**Silicon-doped crystals: selection by maximum gap near the Fermi level**

This search looks for a crystal among 11 silicon-doped crystals whose maximum gap near the Fermi level comes to 1.432 eV, to within 0.090 eV. Each is calculated in turn with PBEsol in VASP 6.6.1.

For each candidate, distance to the site's neighbours is already known from earlier calculations:

| candidate | crystal structure | defect | mean distance to neighbours (Å) |
|---|---|---|---|
| Al4SbAs3 | P-43m | Si-doped, cell of 32 atoms | 2.44 |
| LiNbO2 | P6_3/mmc | Si-doped, cell of 32 atoms | 2.57 |
| Li3SbS3 | R-3 | Si-doped, cell of 28 atoms | 2.19 |
| AlGa3P4 | P-43m | Si-doped, cell of 32 atoms | 2.28 |
| ZnCu2GeS4 | I-4 | Si-doped, cell of 32 atoms | 2.16 |
| Sc2Al3GaN6 | Amm2 | Si-doped, cell of 24 atoms | 2.45 |
| AlInB4N6 | Cm | Si-doped, cell of 36 atoms | 1.76 |
| ZrCoSb | half-Heusler | Si-doped, cell of 24 atoms | 2.54 |
| ScBO3 | R-3c | Si-doped, cell of 40 atoms | 1.65 |
| ScAl5N6 | Cm | Si-doped, cell of 36 atoms | 2.33 |
| BPO4 | I-4 | Si-doped, cell of 48 atoms | 1.69 |

Earlier results on silicon-doped crystals show a trend: where distance to the site's neighbours is larger, maximum gap near the Fermi level is mostly smaller. Candidates are chosen with this in mind.

Starting point Si-doped BPO4, result 6.541 eV.

Result too high. Next candidate Si-doped LiNbO2, distance to the site's neighbours 2.57 Å, larger than before. Result 1.198 eV.

A straight line through the last two results puts the target at a distance to the site's neighbours of about 2.53 Å. Closest remaining: Si-doped ZrCoSb (2.54 Å), giving 0.998 eV.

Si-doped ZrCoSb breaks the rule of thumb. Other factors besides distance to the site's neighbours matter here. Result too low. Next candidate Si-doped Sc2Al3GaN6, distance to the site's neighbours 2.45 Å, smaller than before. Result 0.610 eV.

Si-doped Sc2Al3GaN6 goes the wrong way. Distance to the site's neighbours alone does not decide the outcome. Result too low. Next candidate Si-doped AlGa3P4, distance to the site's neighbours 2.28 Å, smaller than before. Result 1.443 eV.

Match found after five runs: this is the crystal that was sought.